A search among crystals of space group P6_3mc for a chosen mean nearest-neighbour distance

Using MACE-MPA-0+D3(BJ) in MACE, I calculated the mean nearest-neighbour distance for one candidate at a time, to find which of 14 crystals of space group P6_3mc reaches 2.6058 Å within 0.0300 Å. For all candidates the mean atomic mass was already available, as follows:

| candidate | mean atomic mass (u) |
|---|---|
| GaS | 50.9 |
| SnSiO4 | 35.1 |
| MgZnSe2 | 61.9 |
| GaSe | 74.3 |
| ZnO | 40.7 |
| Zn2CdSe3 | 80.0 |
| NaSnN | 51.9 |
| HgZnTe2 | 130.3 |
| BiTeCl | 124.0 |
| HfSeS | 96.5 |
| YScCO | 40.5 |
| TiSnO4 | 38.4 |
| In2SeS | 85.2 |
| SnS2 | 60.9 |

The search was guided by a trend seen in earlier results for crystals of space group P6_3mc, namely that a higher mean atomic mass mostly comes with a larger mean nearest-neighbour distance.

For ZnO, the first candidate, the result was 1.9903 Å. That is too low, so I took a crystal with a higher mean atomic mass next: In2SeS, with a mean atomic mass of 85.2 u. It gave 2.5972 Å. This is the crystal I was looking for, so the search ends here.